Calculations with PBEsol in VASP 6.6.1 determine at which share of Cl replaced by I the formation energy of Rb2CdCl4 (I4/mmm) reaches −1.34 eV/atom within 0.02 eV/atom. The accessible settings are limited to 0, 25, 50, 75 and 100 %.

Starting at 100 %, the result is −1.24 eV/atom. The first run, at the limit of the available settings, gave too high a value. Only the settings on one side are left, and 50 % is tried next: −1.47 eV/atom. A straight line through the last two runs reaches the target at about 78 %. The nearest available setting, 75 %, gives −1.34 eV/atom. At 75 %, the result of −1.34 eV/atom meets the target. The search took three runs.